The strain normal to the plane of SnSiO4 (P2) was to be brought to -0.8 %, within 0.2 %, by choosing the biaxial strain in the (100) plane. Each run used rigid-ion Morse in LAMMPS. Runs were possible only at -2.4, -1.2, +1.2 and +2.4 %.

The first run, at -2.4 %, gave 1.5 %.

The last value came out too high. As a crystal that is stretched in a plane usually gets thinner across it, the appropriate side was clear, and +1.2 % produced -0.8 %. As this lay within the tolerance, the search stopped here, having used two runs.